### Selecting from films that contain mercury by work function

Task: among 14 films that contain mercury, identify one whose work function is 4.668 eV to within 0.080 eV. The work function is obtained with PBEsol calculations in VASP 6.6.1, one crystal at a time.

The candidates and their mean nearest-neighbour distances, as found in earlier calculations, are given in the table.

```
candidate	crystal structure	film	mean nearest-neighbour distance (Å)
YHg(110)	CsCl type	15.6 Å	3.14
LiHg3(0001)	–	7 Å, Hg at the surface	3.04
Ca2CdHg(110)	–	10 Å, Cd at the surface	3.17
HgTe(100)	I-4m2	8.8 Å	2.98
TaHgS2(11-20)	R-3m	8.3 Å	2.49
LiHg(110)	CsCl type	9.2 Å	2.80
Ti6Zn2HgSn3(110)	–	7 Å, Zn at the surface	2.78
Cd2Hg3(101)	–	12 Å, Cd at the surface	3.08
RbHg2(100)	Imma	5.3 Å	3.21
La3Ga4Hg2(11-20)	–	8 Å, Ga at the surface	3.00
KHg2(110)	–	9 Å, Hg at the surface	3.15
BaHg(110)	CsCl type	11.6 Å	3.42
MgHg2(101)	I4/mmm	10.5 Å	2.93
Mg2Hg(100)	Pnma	12.2 Å	2.88
```

Among films that contain mercury, a larger mean nearest-neighbour distance has mostly gone with a smaller work function in earlier results, and we use this to choose. First, Ti6Zn2HgSn3(110): 4.229 eV. Below target, so the next candidate has a smaller mean nearest-neighbour distance. This is TaHgS2(11-20), at 2.49 Å, giving 4.715 eV. That is close enough to the target, so this crystal is the answer.